**The longitudinal speed of sound of crystals of space group Pmm2 that contain sulfur and a search for a target value**

Using UPET with PET-MAD-S 1.6, the longitudinal speed of sound is calculated for one candidate at a time, to find which of 10 crystals of space group Pmm2 that contain sulfur has a value of 3.29 km/s, within 0.08 km/s.

The following table gives the mean atomic mass of all candidates, which is known beforehand.

| candidate | mean atomic mass (u) |
|---|---|
| Mg3CdTe2SeS | 68.94 |
| CdHgSeS | 106.01 |
| MgGeCS | 35.25 |
| ZrWS2 | 84.80 |
| Mg3CdSeS3 | 45.06 |
| Cd2Hg2SeS3 | 100.14 |
| Mg3CdTe3S | 75.02 |
| ZnCdHg2SeS3 | 94.27 |
| Mg2ZnHgTe3S | 91.18 |
| Zn4TeSe2S | 72.39 |

Earlier results for crystals of space group Pmm2 that contain sulfur show that those with a higher mean atomic mass mostly have a lower value of the longitudinal speed of sound. This was used to guide the choice of candidates.

For the first candidate, Zn4TeSe2S, the calculated longitudinal speed of sound is 4.36 km/s. The value is too high. The next choice is therefore Mg2ZnHgTe3S, which has a higher mean atomic mass of 91.18 u, and its result is 3.56 km/s. A straight line through the two latest results points to a mean atomic mass near 97.52 u. The remaining candidate closest to this is Cd2Hg2SeS3 (100.14 u). The calculation yields 3.39 km/s. A linear estimate points to a mean atomic mass of about 105.41 u. Among the remaining crystals, CdHgSeS is closest (106.01 u). For it, 3.30 km/s is found. With this value inside the tolerance, this crystal is the one that was looked for.